**Finding the biaxial strain in the (001) plane at which MnNiO2 (P2/m) reaches a target volume per atom**

We want a volume per atom of 9.7 Å³ for MnNiO2 (P2/m), within 0.1 Å³. The setting to change is the biaxial strain in the (001) plane. All runs are rigid-ion Morse calculations in LAMMPS. We can only run the calculation at -3, -1.5, 0, +1.5 and +3 %. No other settings are available.

The first setting is 0 %. It gives 10.0 Å³. So far the result is too high. Because stretching a crystal usually gives it more volume, the next setting is -1.5 %. It gives 9.9 Å³. Fit a straight line to the last two points. It predicts the target at about -4.5 %. So we try -3 %, which gives 9.7 Å³. This is close enough to 9.7 Å³. The search ends after three runs.